Among 16 crystals that contain germanium, the question is which has a minimum direct gap of 1.841 eV, within 0.050 eV. To answer it, candidates are calculated in turn with HSE03 in the unnamed code. All structures were first relaxed with rVV10. Only then were the listed properties calculated, with a different method. For all candidates the mean atomic mass is known beforehand. The table below gives it.

| candidate | mean atomic mass (u) |
|---|---|
| GeTe (rock salt) | 100 |
| In3GeSbS7 (P3m1) | 64 |
| GeBi3SbS7 (P3m1) | 87 |
| GeSnSe2S2 (P3m1) | 69 |
| YGe2SbTe5 (P3m1) | 110 |
| GeTe (wurtzite) | 100 |
| Ge3Sn5O8 (Cm) | 59 |
| Sc2Ge2Te5 (P-3m1) | 97 |
| Cd5Ge3O8 (Cm) | 57 |
| Sc3GeSbS7 (P3m1) | 46 |
| InGe2SbTe5 (P3m1) | 113 |
| ScGe2SbTe5 (P3m1) | 106 |
| Ge2BiSbTe5 (P3m1) | 124 |
| GeTe (R3m) | 100 |
| Ge2Sb2Te5 (P-3m1) | 114 |
| GeBiSbTe4 (R-3m) | 131 |

To choose among the candidates, we use what earlier results for crystals that contain germanium show: a higher mean atomic mass mostly comes with a smaller minimum direct gap.

The search starts with GeSnSe2S2, which gives 1.042 eV.

Since the result lies below the target, we turn to a crystal with a lower mean atomic mass. This is Cd5Ge3O8, at 57 u, and it gives 1.817 eV.

With this result the search is complete, and this is the crystal that was looked for.